# Finding the biaxial strain in the (001) plane that gives NbWAsP3 (Cm) a chosen mean nearest-neighbour distance

We look for the biaxial strain in the (001) plane at which the mean nearest-neighbour distance of NbWAsP3 (Cm) reaches 2.447 Å, within 0.002 Å, using PET-OMAD-S in UPET. Runs can only be done at -1.2, 0, +1.2 and +2.4 %.

At 0 %, the first result is 2.433 Å.

It is known that stretching a crystal usually moves its atoms apart. As the current value is too low, the search moves to +1.2 % and obtains 2.448 Å.

The target of 2.447 Å is thus met within the tolerance after two runs.

Between the runs, an interpolation puts exactly 2.447 Å at about +1.12 %.